Biaxial strain in the (0001) plane needed to reach a target phonon-limited hole mobility at 300 K in the strained plane in GaN (wurtzite)

The task is to find the biaxial strain in the (0001) plane at which GaN (wurtzite) has a phonon-limited hole mobility at 300 K in the strained plane of 74 cm²/(V s), to within 3 cm²/(V s). The calculations use PBEsol in Quantum ESPRESSO 7.5. The mobility also draws on other calculations: HSE06 bands from VASP, and GGA electron–phonon couplings from Quantum ESPRESSO. The data set covers the settings -3, -2, -1 and 0 % and no others.

We begin at 0 %, where the calculation gives 65 cm²/(V s).

Run one used an extreme setting and fell short of the target. With only one direction left to try, -2 % came next and gave 86 cm²/(V s).

The last two results, joined by a straight line, reach the target at about -0.9 %. Taking the nearest available setting, -1 %, gives 81 cm²/(V s).

Here the target falls in a gap. The results for the neighbouring settings -1 % and 0 % lie on either side of 74 cm²/(V s), and neither is within the tolerance. The nearest is -1 %, which gives 81 cm²/(V s). A linear estimate between the two places the target at roughly -0.6 %.